We seek the pressure at which CuI (zinc blende) attains a width of the top valence band of 4.4 eV to within 0.2 eV, determining it through r2SCAN calculations in the unnamed code. Calculations are available only at -1, 0, 3 and 75 GPa, so the answer has to be drawn from these settings.

A calculation at 0 GPa provides the starting value of 1.6 eV. Being too low, the value calls for a second run to find the direction, and at −1 GPa this yields 1.5 eV. Drawing a straight line through the last two points suggests roughly 28.0 GPa, so the run is made at the nearest setting, 3 GPa, which yields 1.8 eV. The last step did not go far enough, so the search advances to 75 GPa, obtaining 4.5 eV. This lies within the tolerance, and the search ended there. An interpolation between the runs places the exact value of 4.4 eV at about 72.33 GPa.